Task: find the biaxial strain in the (001) plane that gave Sr3Mo2O7 (I4/mmm) a strain normal to the plane of 0.9 %, to within 0.2 %. The calculations were done with RPBE in SIESTA 5.4.2. The available settings were -2, -1, +1 and +2 %, and no calculations were made between or beyond them.

Starting at +1 %, we found −0.7 %.

Given a value that was too low, and given that a crystal that is stretched in a plane usually gets thinner across it, the search moved to −1 %. The calculation returned 0.8 %.

The result was close enough to 0.9 %, within the tolerance, and the search stopped here.